Tuning the net spin moment per atom of Gd2C (R-3m) through the strain along [0001] under uniaxial stress

Using the unnamed code with r2SCAN, we search for the strain along [0001] under uniaxial stress at which the net spin moment per atom of Gd2C (R-3m) equals 5.247 μB to within 0.004 μB. Calculations can be run only at the settings -3, -2, -1 and 0 %.

We begin at 0 %, which gives 5.165 μB. Since the first run sat at an extreme setting and gave too low a value, only one direction is left to search. The next run used −1 %. It gave 5.175 μB. The direction was right, but the target is not yet reached. Going on to −2 %, we obtain 5.192 μB. The last step went the right way but not far enough, so we go further, to −3 %. This gives 5.247 μB. With this, the target of 5.247 μB is met within the tolerance, and we stop.

The table below lists all the runs described above, in the order in which they were carried out.

| strain (%) | net moment per atom (μB) |
|---|---|
| 0 | 5.165 |
| −1 | 5.175 |
| −2 | 5.192 |
| −3 | 5.247 |